The aim is to find the biaxial strain in the (100) plane at which the minimum direct gap of SnO (Pmn2_1) reaches 2.782 eV, within 0.006 eV. This is determined by calculations with RS-DDH in VASP. The geometries used here had been relaxed with r2SCAN+D3(BJ). Runs can be performed at -1.5, -1, -0.5 and 0 %, and at no other setting.

A first calculation at 0 % gives 2.860 eV. The first run used the extreme setting at one end of the available range, and its value was already too high. Only settings on one side of it could therefore bring the value down, and the next run used -1 %, which gave 2.783 eV. With 2.783 eV at -1 %, the target of 2.782 eV is met. In total, two runs were made.